## Locating the pressure that gives TiCu (WC type) a chosen volume per atom

Calculations with PBEsol, run in VASP 6.6.1, are used to find the pressure at which TiCu (WC type) has a volume per atom of 13.66 Å³ to within 0.03 Å³. The choice of setting is confined to 0, 1.5, 3 and 4.5 GPa.

The search starts at 4.5 GPa, which gives 13.29 Å³.

With the result too low and given that pressure lowers the volume per atom, the search moves to 3 GPa: 13.44 Å³.

The straight line through the two most recent runs meets the target at about 0.8 GPa. At 1.5 GPa, the nearest setting, the result is 13.59 Å³.

Not yet far enough, so the search continues to 0 GPa, which gives 13.76 Å³.

Between 0 GPa and 1.5 GPa the result crosses 13.66 Å³, but no available setting gets close enough. The nearer of the two is 1.5 GPa (13.59 Å³). A straight-line estimate places the target at about 0.9 GPa.

All runs described above are listed below in the order in which they were carried out.

```json
[
  {"pressure (GPa)": 4.5, "volume per atom (Å³)": 13.29},
  {"pressure (GPa)": 3, "volume per atom (Å³)": 13.44},
  {"pressure (GPa)": 1.5, "volume per atom (Å³)": 13.59},
  {"pressure (GPa)": 0, "volume per atom (Å³)": 13.76}
]
```